Which of 15 crystals that contain zinc has a maximum zone-centre phonon frequency without LO shift of 327.0 cm⁻¹, within 20.0 cm⁻¹? To find out, we run LDA calculations in VASP 6.6.1, one candidate per run.

The table below lists the volume per atom of each candidate, known from earlier calculations.

| candidate | structure | volume per atom (Å³) |
|---|---|---|
| MgHf2ZnO6 | R3 | 11.1 |
| ScZnInO4 | R3m | 12.2 |
| ZnNi | CsCl type | 11.1 |
| ZnSiN2 | P3m1 | 10.2 |
| ZnO | P4_2/mnm | 12.0 |
| Sc2ZnSe2S2 | Cmm2 | 24.4 |
| Mg3ZnO4 | P3m1 | 11.5 |
| MnZn2Ni | P4/mmm | 11.6 |
| ZnAu | CsCl type | 14.9 |
| Zn5TeS4 | I-4m2 | 20.2 |
| HgZnTe2 | R3m | 30.3 |
| Zn4TeSe2S | Amm2 | 22.2 |
| ZnS | wurtzite | 18.7 |
| Zn2AsBr | R3m | 23.6 |
| Mg3ZnO4 | P4/mmm | 9.1 |

Here is what guides the choice: among crystals that contain zinc, a larger volume per atom mostly goes with a lower maximum zone-centre phonon frequency without LO shift, going by earlier results.

Our first calculation is for Zn4TeSe2S, which comes to 293.6 cm⁻¹.

Below the target. Next is Zn5TeS4, whose volume per atom is smaller at 20.2 Å³, giving 327.3 cm⁻¹.

This is the crystal that meets 327.0 cm⁻¹, and we stop.